## Crystals that contain platinum: screening by mean nearest-neighbour distance

The aim is to identify, among 15 crystals that contain platinum, a crystal with a mean nearest-neighbour distance within 0.020 Å of 2.698 Å. The mean nearest-neighbour distance is obtained with LDA in VASP 6.6.1 for a single candidate at a time.

The following table gives the mean atomic mass of every candidate, which is available beforehand:

| candidate | structure | mean atomic mass (u) |
|---|---|---|
| PdPtIrSi3 | P4mm | 96 |
| NiPdPt2Si4 | Pm | 83 |
| CoPt6Si | P4/mmm | 157 |
| HgPtPb | Imma | 201 |
| NiPt | WC type | 127 |
| CuPt | Amm2 | 129 |
| V3Pt | Pm-3n | 87 |
| PtW | P4/nmm | 189 |
| PdPt3Si4 | Pm | 100 |
| YMgPt | P-62m | 103 |
| PtIr | R-3m | 194 |
| YScGa10Pt2 | Pmmm | 87 |
| Fe3Co4Pd4Pt | Pmm2 | 85 |
| CoPtSiGe | Pmn2_1 | 89 |
| Cd4CuPt | P4/mmm | 118 |

Within crystals that contain platinum, earlier calculations show that a larger mean nearest-neighbour distance mostly accompanies a higher mean atomic mass. Candidates are chosen with this in mind.

1. PdPtIrSi3 is calculated first and gives 2.587 Å.
2. As the result falls short of the target, the next candidate should have a higher mean atomic mass. NiPt, with 127 u, gives 2.586 Å.
3. The result for NiPt moved away from the target, contrary to the rule of thumb. The mean atomic mass is therefore not the only factor, and the search continues. Being too low, this result points to a crystal with a higher mean atomic mass. The choice falls on CuPt (129 u), which yields 2.530 Å.
4. The calculation for CuPt does not follow the rule of thumb, as the result moves away from the target. Other factors besides the mean atomic mass are evidently involved, and further candidates are considered. A higher mean atomic mass is called for, as the last value was too low. For PtW, with a mean atomic mass of 189 u, the calculation gives 2.703 Å.

This crystal therefore meets the requirement, and the search ends.